Which of 10 crystals that contain fluorine has a formation energy of -2.89 eV/atom, within 0.04 eV/atom? The formation energy is calculated for one candidate at a time with PBE+D3(BJ) in CP2K. Previous calculations give the following volumes per atom for the candidates.

| candidate | volume per atom (Å³) |
|---|---|
| Na2ClF (P4/mmm) | 18.1 |
| Na2LiF3 (Immm) | 11.1 |
| KIF2 (R-3m) | 23.9 |
| LiF (rock salt) | 8.1 |
| NaIF2 (R-3m) | 22.1 |
| RbIF2 (R-3m) | 25.4 |
| Li2ClF (P4/mmm) | 12.6 |
| NaLi2F3 (Immm) | 9.7 |
| CsIF2 (R-3m) | 27.8 |
| NaF (rock salt) | 12.6 |

The selection is guided by a trend seen in earlier results for crystals that contain fluorine: those with a larger volume per atom tend to have a higher formation energy. Calculation begins with NaIF2, which gives -1.75 eV/atom. Being too high, the last result points to a smaller volume per atom. LiF, with 8.1 Å³, is calculated next and gives -3.04 eV/atom. A straight line through the last two results puts the target at a volume per atom of about 9.7 Å³. Of the remaining candidates, NaLi2F3 comes closest (9.7 Å³), and it gives -2.91 eV/atom. With this result inside the tolerance, the crystal is identified and the search stops.